Searching films with (010) faces that contain germanium for a crystal with the wanted density of states near the Fermi level

Which of 8 films with (010) faces that contain germanium has a density of states near the Fermi level of 0.93 states/eV per atom, to within 0.02 states/eV per atom? I answer it with PBE in GPAW, one candidate after another. Here is the mean nearest-neighbour distance for each candidate, as known from earlier calculations.

| candidate | crystal structure | film | mean nearest-neighbour distance (Å) |
|---|---|---|---|
| TiTaGe2(010) | Amm2 | 6.1 Å | 2.6274 |
| WMoSi3Ge(010) | Amm2 | 6.9 Å | 2.5542 |
| PtIrSiGe(010) | P2_1/m | 5.5 Å | 2.3997 |
| Ti4GaSi2Ge(010) | – | 10 Å, Ge at the surface | 2.5335 |
| BaScSiGe(010) | – | 8 Å, Ge at the surface | 2.7531 |
| ZrTiGe2(010) | Amm2 | 5.8 Å | 2.6931 |
| MoGe2(010) | Pnma | 7.0 Å | 2.5749 |
| CoNi2Ge3(010) | – | 10 Å, Co at the surface | 2.3789 |

Earlier results for films with (010) faces that contain germanium show that those with a larger mean nearest-neighbour distance mostly have a higher density of states near the Fermi level, and I use that to guide the choice.

1. For PtIrSiGe(010), the first candidate, the density of states near the Fermi level comes out at 0.50 states/eV per atom.
2. The result falls short, so a crystal with a larger mean nearest-neighbour distance comes next. For ZrTiGe2(010) (2.6931 Å) I get 0.88 states/eV per atom.
3. Going by a straight line through the last two results, the target lies near a mean nearest-neighbour distance of 2.7317 Å. The closest remaining candidate is BaScSiGe(010), at 2.7531 Å, which gives 0.94 states/eV per atom.

It falls within the tolerance, so this crystal is the one, found after three runs.